## Which biaxial strain in the (0001) plane gives MgZnO2 (R3m) the mean nearest-neighbour distance we want?

I want the mean nearest-neighbour distance of MgZnO2 (R3m) to come to 1.9738 Å, within 0.0010 Å, and I search for the biaxial strain in the (0001) plane that achieves this with rigid-ion Morse calculations in LAMMPS. You can choose among 0, +1, +2 and +3 %, since these are the settings at which runs can be done.

Starting at 0 %, I obtain 1.9681 Å.
The value so far is too low. Since stretching a crystal usually moves its atoms apart, I know which side to search on, and I try +1 % next. It gives 1.9745 Å.
This is within the tolerance of the target, so I stop here after two runs.